The question is which pressure gives AlBN2 (R3m) a volume per atom of 8.31 Å³, to within 0.02 Å³, and it is answered by PET-OMat-S calculations in UPET 0.3.1. Here the available settings are 0, 2.5, 5 and 10 GPa, and results exist for no others.

The first run, at 0 GPa, gives 8.34 Å³. The result up to now is too high. It is known that pressure lowers the volume per atom, so the setting should be changed in that sense, and we therefore try 2.5 GPa, obtaining 8.26 Å³. No available setting meets the tolerance. The settings 0 GPa and 2.5 GPa are neighbours and their results bracket 8.31 Å³, but both miss it by too much. The best we can offer is 0 GPa, which gives 8.34 Å³, while linear interpolation between the two places the target at roughly 0.9 GPa.